This part of the data set looks for a crystal among 11 point defects in crystals that contain aluminium whose maximum gap near the Fermi level is 0.94 eV, to within 0.10 eV. Candidates are calculated one after the other with PBEsol in the unnamed code.

Earlier calculations give the distance to the site's neighbours of each candidate, and these values are listed in the following table.

```
candidate    crystal structure                                                                 defect  mean distance to neighbours (Å)
AlGaInP3                    C2                                             Ge-doped, cell of 36 atoms                            2.401
AlGa4InAs6                  Cm                                             Ge-doped, cell of 36 atoms                            2.455
ScAlIn3N5                  R3m                                              O-doped, cell of 30 atoms                            2.168
AlGaO3                     R3c                                             Ge-doped, cell of 40 atoms                            2.026
Al2InP3                   P3m1   Sn-doped, −2.4% biaxial strain in the (0001) plane, cell of 24 atoms                            2.505
Al3In4Sb7                   Cm                                             Ge-doped, cell of 42 atoms                            2.603
Al3Sb2P                   Imm2                                             Zn-doped, cell of 30 atoms                            2.515
Li2AlGaO4               C222_1                                                                 25% Ti                            1.885
Al3InSb2As2                 C2                                              S-doped, cell of 32 atoms                            2.525
ZnAl2O4                 spinel                                                                 25% Se                            2.151
AlGaSbP                     Cm  Zn-doped, −1.5% biaxial strain in the (10-10) plane, cell of 36 atoms                            2.460
```

Since earlier results for point defects in crystals that contain aluminium show that those with a larger distance to the site's neighbours mostly have a smaller maximum gap near the Fermi level, the distance to the site's neighbours served as a guide in choosing the next candidate.

A first calculation, for Zn-doped AlGaSbP, returns 0.27 eV. To bring the value up, the search turns to Ge-doped AlGaInP3, which has a smaller distance to the site's neighbours of 2.401 Å. Its result is 1.03 eV. That result matches the target of 0.94 eV, so this crystal is the one that was sought.